Search over biaxial strain in the (001) plane for a target strain normal to the plane of TaV2SbO10 (P4)

The question addressed is at which biaxial strain in the (001) plane the strain normal to the plane of TaV2SbO10 (P4) reaches −0.219 %, within 0.030 %. This is answered by PBEsol calculations in VASP 6.6.1. The choice of setting is confined to -1.6, -0.8, +0.8 and +1.6 %, as runs cannot be performed anywhere else.

A first run was made at −0.8 %, giving 0.139 %.
The value obtained so far is too high. Since a crystal that is stretched in a plane usually gets thinner across it, the next run is made with +0.8 %, which gives −0.117 %.
According to a straight line through the last two points, the target lies at about +1.44 %. A run at the nearest setting, +1.6 %, yielded −0.231 %.
As the target is reached within the tolerance, the search is stopped. Three runs were made in all.